# Screening crystals of three elements for a target minimum direct gap

The question is which of 11 crystals of three elements reaches a minimum direct gap of 0.565 eV, within 0.050 eV. Each candidate is calculated in turn, with PBE+D3(BJ) in GPAW 26.7.0 with local orbitals.

The candidates, with their known mean atomic mass:

\begin{tabular}{lrr}
\hline
candidate & structure & mean atomic mass (u) \\
\hline
GeSnS4 & P2/m & 53.3 \\
SiSeS & P3m1 & 46.4 \\
Bi4TeSe5 & C2/m & 135.8 \\
Ga3Te2Se & Cm & 90.6 \\
MgZnCl4 & P2/m & 38.6 \\
Sn5Se7S3 & Cm & 82.8 \\
In2SeS & P3m1 & 85.2 \\
MgSn2O3 & Cmm2 & 51.6 \\
SnSeS & P1 & 76.6 \\
Sb2Te2S & R3m & 106.2 \\
Bi4Sb2Te9 & Cm & 148.5 \\
\hline
\end{tabular}

Earlier results for crystals of three elements show a trend. Those with a higher mean atomic mass mostly have a smaller minimum direct gap. This guides the choice of candidates.

Start with MgZnCl4. The run gives 4.502 eV.

The result is too high. Next is a crystal with a higher mean atomic mass: Bi4Sb2Te9, with 148.5 u. It gives 0.192 eV.

A straight line through the last two results puts the target at a mean atomic mass of about 139.0 u. Closest among those left is Bi4TeSe5 (135.8 u), which gives 0.280 eV.

A linear estimate places the target near a mean atomic mass of 94.7 u. The next candidate is Ga3Te2Se (90.6 u), the closest of those remaining, with a result of 0.790 eV.

A straight line through the last two results puts the target at a mean atomic mass of about 110.5 u. Of the candidates left, Sb2Te2S comes nearest with 106.2 u, and it gives 0.508 eV.

Result: no match found. The target was 0.565 eV. The search rule and the completed runs place the expected mean atomic mass between 90.6 u and 106.2 u. None of the remaining candidates falls in that interval. Closest value: 0.508 eV, for Sb2Te2S.